Search among crystals that contain bismuth for a target shear modulus

Which of 12 crystals that contain bismuth has a shear modulus of 94 GPa, within 3 GPa? The shear modulus is calculated with PBEsol in VASP 6.6.1, one candidate at a time.

Values of formation energy from prior calculations are available for all candidates:

| candidate | formation energy (eV/atom) |
|---|---|
| Al3GaBiAs3 (R3m) | -0.218 |
| LiBiTeSe (Pmn2_1) | -0.544 |
| Au2Bi (cubic Laves) | -0.069 |
| Tl2Bi2TeSe3 (Cm) | -0.379 |
| CuAgBi2O4 (P-6m2) | -0.822 |
| NaTi2BiO6 (Fm-3m) | -2.451 |
| In3BiO6 (R3) | -1.540 |
| CsMgBi (P4/nmm) | -0.520 |
| LiBiO3 (R3c) | -1.309 |
| BiSb (R3m) | -0.014 |
| LuAl2BiO6 (Fm-3m) | -2.701 |
| CaBiAsO6 (P312) | -1.643 |

Previous calculations on crystals that contain bismuth show a tendency for the shear modulus to be lower when the formation energy is higher, and this informs the selection.

The first candidate is LiBiO3, whose shear modulus comes out as 67 GPa. The value lies below the target. The next candidate has a lower formation energy: CaBiAsO6, at -1.643 eV/atom, which gives 49 GPa. Contrary to expectation, the result for CaBiAsO6 moved away from the target. This shows that the formation energy alone is not decisive. The search proceeds. As the value is below the target, LuAl2BiO6 is tried next, having a lower formation energy (-2.701 eV/atom). It yields 136 GPa. The last two results, joined by a straight line, point to a formation energy near -2.190 eV/atom. The closest remaining candidate, NaTi2BiO6 (-2.451 eV/atom), gives 96 GPa. This matches the target of 94 GPa within the tolerance, so the search is complete.